# Adjusting the strain along [001] under uniaxial stress to obtain a chosen density for BaSrHfTiO6 (Pmmm)

Using the unnamed code with PBEsol, runs at several settings were made to find the strain along [001] under uniaxial stress at which the density of BaSrHfTiO6 (Pmmm) is 6.994 g/cm³, within 0.005 g/cm³. Only the settings -3, -2, -1 and 0 % were available for the runs.

At 0 %, the first calculation gives 6.928 g/cm³.

It is known that stretching a crystal usually lowers its density. As the current value was too low, this pointed towards −2 %, and that run returned 6.997 g/cm³.

Since this result lies within the tolerance, the search was complete after two runs.

From interpolation between the runs, the setting that gives exactly 6.994 g/cm³ is about −1.91 %.